Which of 10 films that contain bismuth has a band gap of 1.3 eV within 0.1 eV? To answer this, the band gap was calculated candidate by candidate using r2SCAN in the unnamed plane-wave code. Earlier calculations give the following values of the mean nearest-neighbour distance for the candidates.

```
candidate         crystal structure    film  mean nearest-neighbour distance (Å)
MoBiF6(10-10)                   R-3   4.9 Å                                2.067
InSnBi(100)                    I4mm   7.2 Å                                3.095
BaSrBiCl(110)                P4/mmm   9.9 Å                                3.279
ThBi2(100)                   P4/nmm   6.8 Å                                3.231
Ni3Sn3Bi(010)                    Cm   6.1 Å                                2.556
GaIn4Bi3As2(100)              I-4m2   9.2 Å                                2.726
BiAsSe(110)                    Pnma   5.2 Å                                2.548
CuBi(11-20)               NiAs type  11.1 Å                                2.658
GaBiTeO6(11-20)                P312   5.2 Å                                1.891
LaBiTeO2(100)                  I4mm   8.1 Å                                2.382
```

For films that contain bismuth, earlier results indicate that the band gap tends to be smaller when the mean nearest-neighbour distance is larger. This was used to select the next candidate.

1. The calculation for InSnBi(100), taken first, yields 0.0 eV.
2. Since the value falls short of the target, BiAsSe(110) was taken next because of its smaller mean nearest-neighbour distance of 2.548 Å. The result is 1.2 eV.

With this result within the tolerance, the search is complete. It required two runs.